The aim is to identify, from 8 crystals of space group R3m, a crystal whose minimum direct gap equals 0.8 eV with a tolerance of 0.1 eV. Candidates are calculated one after another with r2SCANh in VASP. Structural relaxation was carried out beforehand at the PBEsol level.

Each candidate is listed below together with its mean atomic mass, which is known beforehand.

```
candidate,mean atomic mass (u)
LiAlTe2,72.3
ZnHgSe2,106.0
Al4GaAs5,55.2
Cd4HgTe5,128.8
GaInSb2,107.0
HfTiPb2O6,73.7
HfSiC2,57.6
ScZnInO4,41.3
```

Earlier results for crystals of space group R3m indicate that those with a higher mean atomic mass mostly have a smaller minimum direct gap, and this trend guides the choice of candidates.

The search starts with ScZnInO4, yielding 3.2 eV. The result is above the target, so ZnHgSe2, with a higher mean atomic mass of 106.0 u, is calculated next and gives 0.8 eV. This crystal thus satisfies the target, and the search ends after two runs in total.